### Adjusting share of Hg replaced by Mg in CdHg3SeS3 (Amm2) until the band gap matches the target

Target for CdHg3SeS3 (Amm2): a band gap of 0.439 eV, within 0.100 eV. I change the share of Hg replaced by Mg and calculate each setting with optB88-vdW in SIESTA. Before these runs, the structures were relaxed with r2SCAN. The settings open to me are 0, 33.3, 66.7 and 100 %, and nothing else.

Run 1 at 0 %: 0.000 eV. My starting point was already at the end of the range, and the result there was too low. That leaves only one direction to go, so the next run was 66.7 %, which gave 1.367 eV. The linear estimate from the last two runs is about 21 %. I used 33.3 %, the closest setting, and got 0.458 eV. Good enough: the result is within tolerance, and I made three runs in total.